## Searching crystals of space group Ima2 that contain nitrogen for a wanted lattice parameter b

Our aim was to find a candidate among 11 crystals of space group Ima2 that contain nitrogen with a lattice parameter b within 0.1000 Å of 8.3394 Å. The calculations were done one crystal at a time in VASP with PBE. Here is the mean atomic mass of each candidate, which is known before the search starts.

| candidate | mean atomic mass (u) |
|---|---|
| GaInN2 | 53.14 |
| MgSiN2 | 20.10 |
| MgGeN2 | 31.24 |
| B2PN | 16.65 |
| BaCeNCl3 | 66.30 |
| YAlN2 | 35.98 |
| MgSnN2 | 42.76 |
| GaAlN2 | 31.18 |
| Nb2WCN2 | 68.28 |
| GeSnN2 | 54.84 |
| Ta2NbCN2 | 82.47 |

Previous results for crystals of space group Ima2 that contain nitrogen suggest that the mean atomic mass and the lattice parameter b tend to rise together: a higher mean atomic mass mostly means a larger lattice parameter b. We let this guide our choice.

The first candidate is MgSiN2, and its lattice parameter b comes out as 7.1105 Å. That falls short of the target. Moving to a higher mean atomic mass, we tried MgSnN2 at 42.76 u, which gives 8.2907 Å. That is close enough, so this is the one.